### Screening crystals of four elements for a given mean nearest-neighbour distance

Which of 14 crystals of four elements has a mean nearest-neighbour distance of 2.37 Å, within 0.02 Å? To answer this, the mean nearest-neighbour distance is computed with HSE06, using the unnamed code, for one candidate at a time. Before the search, the mean atomic mass of all candidates is known. The values are given below.

```
candidate    structure  mean atomic mass (u)
Ba2HfSe2S2      I4/mmm                  96.5
NiAuPd4Sn2        Pmmm                 114.8
HfNbV2N4        P4/mmm                  53.7
Ti3Nb3SiGe2      P-62m                  66.2
MgGaInS4           R3m                  48.2
Al2TeSeS            Cc                  58.5
CrWPO           P4/nmm                  70.7
LiAl3Ag2Te6       P31m                  89.1
BeCdSi2As4         I-4                  59.7
Ba2LaTaO6         C2/m                  69.1
MgInAgSe3           Cm                  80.7
Y3Sc2GaN6         C2/m                  42.5
SrMnSO6           P312                  30.1
Be2GeSnAs4         I-4                  63.6
```

Earlier results for crystals of four elements show that those with a higher mean atomic mass mostly have a larger mean nearest-neighbour distance. This guides the choice of candidates.

The search begins with LiAl3Ag2Te6, and the calculation gives 2.76 Å.

The result lies above the target, so the search turns to Al2TeSeS, whose mean atomic mass of 58.5 u is lower. Its calculated value is 2.37 Å.

Since this result is within the tolerance of the target value, the search among the candidates is complete.